Which of 10 crystals that contain sulfur has a Fermi velocity of 7.7 ×10⁵ m/s, to within 0.2 ×10⁵ m/s? To answer this, candidates are calculated one after another with PBE+D3(BJ) in VASP.

Earlier calculations provide the mean nearest-neighbour distance for every candidate, as given in the following table.

| candidate | structure | mean nearest-neighbour distance (Å) |
|---|---|---|
| HfTeS | P3m1 | 2.6468 |
| Pt2TeS | R3m | 2.4671 |
| NaS2 | CdI2 type | 2.6365 |
| ZnSiCS | R3m | 1.9542 |
| InHgSeS | P-6m2 | 2.7013 |
| PdS2 | CdI2 type | 2.3969 |
| Ni2TeS | R3m | 2.3190 |
| LuS | rock salt | 2.6591 |
| NiS | P4/nmm | 2.2024 |
| GaAuSeS | Cm | 2.4118 |

Among crystals that contain sulfur, a larger mean nearest-neighbour distance has in earlier results mostly gone with a higher Fermi velocity, and the selection is guided accordingly.

The first calculation, for Ni2TeS, gives 5.1 ×10⁵ m/s. The value is below the target. A larger mean nearest-neighbour distance is therefore sought, and NaS2 (2.6365 Å) is calculated next, giving 3.6 ×10⁵ m/s. The result for NaS2 moved away from the target, contrary to the rule of thumb. The mean nearest-neighbour distance is evidently not the only factor, and the search continues. As the result falls short of the target, the next candidate should have a larger mean nearest-neighbour distance. InHgSeS, at 2.7013 Å, is chosen and yields 7.6 ×10⁵ m/s. The search among the crystals is therefore complete, with this crystal meeting the target of 7.7 ×10⁵ m/s.